We run MACE 0.3.16 with MACE-MPA-0 at several values of the biaxial strain in the (001) plane until the volume per atom of Sr2ScTaO6 (C2/c) lies within 0.01 Å³ of 13.49 Å³. We restrict the calculations to the settings 0, +0.5, +1 and +1.5 %, since the setup admits no others.

We begin with a run at +1 %. It gives 13.66 Å³. So far the value is too high. We know that stretching a crystal usually gives it more volume. The next run therefore uses 0 % and returns 13.49 Å³. The result meets the target of 13.49 Å³ within the tolerance, so the search stops here.